Calculations with MACE-MPA-0, performed in MACE, are used to locate the biaxial strain in the (110) plane at which BaO2 (I4/mmm) has a volume per atom of 16.972 Å³, within 0.050 Å³. Within this study, a crystal can be computed at -2, -1, 0, +1 and +2 % only.

An initial run is made at +2 %, and it gives 17.875 Å³. It is well established that stretching a crystal usually gives it more volume. As the current result was too high, the setting +1 % was the sensible next choice, and it returned 17.638 Å³. The two latest results, joined by a straight line, suggest about −1.8 %. At −2 %, the closest available value, the calculation gives 16.963 Å³. The value is acceptably close to 16.972 Å³, and no further runs are required.